# Selection among crystals that contain niobium by volume per atom

Target: volume per atom = 17.69 Å³ ± 0.20 Å³. Candidates: 12 crystals that contain niobium. Method: HSE06 in the unnamed code, one candidate per run. The mean atomic mass of each candidate is already known and is listed below.

```json
[
  {"candidate": "TaNbAl6 (P4/nmm)", "mean atomic mass (u)": 54},
  {"candidate": "NbN (WC type)", "mean atomic mass (u)": 53},
  {"candidate": "NbSi2 (Cmcm)", "mean atomic mass (u)": 50},
  {"candidate": "Sc2TaNbO8 (P2)", "mean atomic mass (u)": 41},
  {"candidate": "TiNbSi (P-62m)", "mean atomic mass (u)": 56},
  {"candidate": "Ta4NbMo (C2/m)", "mean atomic mass (u)": 152},
  {"candidate": "Hf2Nb4C3 (C2/m)", "mean atomic mass (u)": 85},
  {"candidate": "NbMo2Si6 (C222)", "mean atomic mass (u)": 50},
  {"candidate": "NbB (rock salt)", "mean atomic mass (u)": 52},
  {"candidate": "NbZnAu6 (P4/mmm)", "mean atomic mass (u)": 168},
  {"candidate": "Hf5NbB4 (P4/m)", "mean atomic mass (u)": 103},
  {"candidate": "TaNbBi2O8 (P2)", "mean atomic mass (u)": 68}
]
```

In earlier results for crystals that contain niobium, the volume per atom mostly rises with the mean atomic mass: a higher mean atomic mass goes with a larger volume per atom. The candidates are chosen accordingly.

Starting with TaNbBi2O8, the calculated volume per atom is 13.24 Å³. The value is below the target, which calls for a higher mean atomic mass. Ta4NbMo, at 152 u, gives 17.61 Å³. The tolerance is met, and this crystal is the one looked for. The search took two runs.